Among 10 crystals of two elements, I am looking for one with a volume per atom of 12.899 Å³, within 0.500 Å³. I calculate the volume per atom one candidate at a time with PET-MAD-S 1.6 in UPET.

Here is the mean atomic mass of every candidate, known in advance.

| candidate | structure | mean atomic mass (u) |
|---|---|---|
| MgF2 | rutile | 21 |
| Hg2Ge | antifluorite | 158 |
| CaC2 | C2/c | 21 |
| MoN | NiAs type | 55 |
| InCu5 | R32 | 72 |
| GaCo | CsCl type | 64 |
| NbIn | I4_1/amd | 104 |
| CaC2 | I4/mmm | 21 |
| RhPb2 | I4/mcm | 172 |
| Au2Bi | cubic Laves | 201 |

Among crystals of two elements, earlier results show that a higher mean atomic mass mostly goes with a larger volume per atom. I let this guide which candidate to try.

First I calculated NbIn, and the volume per atom is 19.697 Å³.

The value is above the target. I therefore chose MgF2, with its lower mean atomic mass of 21 u, and got 10.799 Å³.

A straight line through the last two results puts the target at a mean atomic mass of about 41 u. Of the remaining candidates, MoN comes nearest (55 u), and it gives 10.034 Å³.

The rule of thumb failed for MoN, whose result moved away from the target. The mean atomic mass alone does not settle it, so the search continues. Since the result is too low, I moved to InCu5, whose mean atomic mass is higher at 72 u. The result is 13.040 Å³.

With this result, I have found the crystal I was looking for, after four runs.